MgZn2O3 (P-3m1): setting the mean nearest-neighbour distance by changing the biaxial strain in the (0001) plane

At which biaxial strain in the (0001) plane does the mean nearest-neighbour distance of MgZn2O3 (P-3m1) reach 2.161 Å, within 0.002 Å? Calculations with PBEsol in Quantum ESPRESSO 7.5 answer this. Only the values 0, +1.5, +3 and +4.5 % can be sampled in the calculations.

At 0 %, the first run gives 2.117 Å.

The value is too low at this point. We moved to +1.5 %, since stretching a crystal usually moves its atoms apart. The new value is 2.132 Å.

From a straight line through the last two points, the target lies at about +4.4 %. The run at +4.5 % gives 2.162 Å.

This meets the target of 2.161 Å within the tolerance. The search ends.